For AlGa2InP4 (Amm2), I searched for the share of Ga replaced by B that brings the lattice parameter a to 3.858 Å ± 0.020 Å. All runs used r2SCAN in the unnamed code. Only the settings 0, 25, 50, 75 and 100 % are open to me for calculations.

Starting point: 50 %, result 3.747 Å.
The value is below the target. To find the direction, I tried 75 %, which gave 3.637 Å.
A straight line through the last two runs reaches the target at about 25 %. The nearest available setting is 25 %, which gave 3.845 Å.
The result lies within the tolerance of the target, so no further runs are needed.